What pressure brings the lattice parameter a of Al2AgSn2Sb (P-6m2) to 4.9748 Å, within 0.0060 Å? This was settled by calculations with PBE, using GPAW 26.7.0. The settings at which runs are possible are limited to 0, 1.5, 3 and 6 GPa.

A first run was made at 1.5 GPa and gave 4.9360 Å. The run so far gave a value that is too low, and pressure usually shortens the lattice parameters. This points towards 0 GPa, which was run next and gave 4.9737 Å. The tolerance is met by this value, so the search was concluded.